Matching a target estimated Vickers hardness within a set of crystals that contain germanium

Our target is an estimated Vickers hardness of 6.2 GPa, within 0.3 GPa, among 10 crystals that contain germanium. Candidates are calculated one at a time with r2SCAN in GPAW 26.7.0.

Each candidate's bulk modulus is already available from earlier calculations, and we list these values here.

| candidate | bulk modulus (GPa) |
|---|---|
| Si5Ge2Sn (Amm2) | 81.8 |
| Si3Ge2C (Cmc2_1) | 115.3 |
| SiGe (Pmm2) | 84.8 |
| SiGe7 (P-43m) | 75.2 |
| SiGe7 (Amm2) | 68.2 |
| Ge7C (P-43m) | 86.0 |
| GeSn (P3m1) | 52.9 |
| GeC (zinc blende) | 193.5 |
| Si7Ge (P-43m) | 93.6 |
| GeSn (wurtzite) | 55.2 |

Earlier work on crystals that contain germanium shows that their bulk modulus and estimated Vickers hardness mostly rise together: a higher bulk modulus tends to mean a higher estimated Vickers hardness. This informs our choice. The first candidate is SiGe, with an estimated Vickers hardness of 9.4 GPa. This is too high, so we turn to a crystal with a lower bulk modulus: SiGe7 (Amm2), whose bulk modulus is 68.2 GPa. It gives 6.2 GPa. This meets the target of 6.2 GPa within the tolerance, so the search ends with this crystal.